### Finding the biaxial strain in the (001) plane that gives ZrHfO4 (Pc) the density I want

The aim is to locate the biaxial strain in the (001) plane for which the density of ZrHfO4 (Pc) comes to 8.057 g/cm³ within 0.020 g/cm³, using PET-OMat-S+D3(BJ) in UPET. Keep in mind that the available settings are limited to -3, -1.5, 0, +1.5 and +3 %.

A first calculation at 0 % comes out at 7.959 g/cm³. At this point the result is too low. We know that stretching a crystal usually lowers its density, so the search moves to −3 %, and that run gives 8.177 g/cm³. Following a linear estimate based on the last two runs, the target lies near −1.3 %. The nearest available choice, −1.5 %, gives 8.044 g/cm³. That is within the tolerance of the target, so the search stops here.